### Minimum direct gap of Li3Sb (Fm-3m) versus strain along [111] under uniaxial stress: search for a target value

We search for the strain along [111] under uniaxial stress that brings the minimum direct gap of Li3Sb (Fm-3m) to 2.197 eV, within 0.005 eV, using vdW-DF-cx calculations in SIESTA. Results can be obtained for -1, -0.5, 0, +0.5 and +1 %, but not for intermediate or other settings.

The first run, at 0 %, gives 2.236 eV. This lies above the target. To find the direction, a second run is made at -1 %, which gives 2.254 eV. Going the other way, a run at +1 % yields 2.155 eV. The target lies between the results at 0 % and +1 %, so +0.5 % is tried next. It gives 2.197 eV. This satisfies the target within tolerance, and the search ends.